This entry follows a search among 12 crystals of space group C2 that contain nitrogen for a Young's modulus of 364.89 GPa, to within 10.00 GPa. Each candidate was calculated in turn with PET-OMAD-S in UPET.

Previous calculations already provide the formation energy for all candidates. They are collected in the table.

| candidate | formation energy (eV/atom) |
|---|---|
| Ta3Nb3P4N2 | -0.900 |
| Ta3Nb3PN5 | -1.097 |
| Hf3Ti3Mo2N4 | -1.182 |
| ZrHf3Ta2N6 | -1.720 |
| Si2GeSn3N8 | -0.289 |
| Sc2Al2GaInN6 | -1.055 |
| YScN2 | -1.934 |
| Zr2HfCN2 | -1.688 |
| Si3Ge3N8 | -0.662 |
| TaNbN2 | -1.294 |
| Cu2NCl | 0.276 |
| TaNb3N4 | -1.294 |

For crystals of space group C2 that contain nitrogen, previous calculations suggest a simple rule: where the formation energy is higher, the Young's modulus is mostly lower. The next candidate is picked accordingly.

Starting with Si2GeSn3N8, the calculated Young's modulus is 174.49 GPa. That is too low, so a crystal with a lower formation energy comes next: Hf3Ti3Mo2N4, with a formation energy of -1.182 eV/atom. It gives 219.19 GPa. Since the value is too low, the next candidate should have a lower formation energy. That is ZrHf3Ta2N6, at -1.720 eV/atom, and it yields 370.27 GPa. That settles it. This crystal is the one looked for, after three runs in total.